The aim is to find the biaxial strain in the (11-20) plane at which the minimum direct gap of ZnSnO3 (R3c) equals 0.58 eV, within a tolerance of 0.01 eV. The calculations use PBEsol in CP2K. The set of settings at which calculations were possible is limited to 0, +1, +2 and +3 %.

The first calculation, at 0 %, gives 0.76 eV. A value that is too high at an extreme setting leaves only one direction open. Accordingly, +2 % was examined next, and it gave 0.58 eV. This value meets the target of 0.58 eV within the tolerance, so no further runs are required.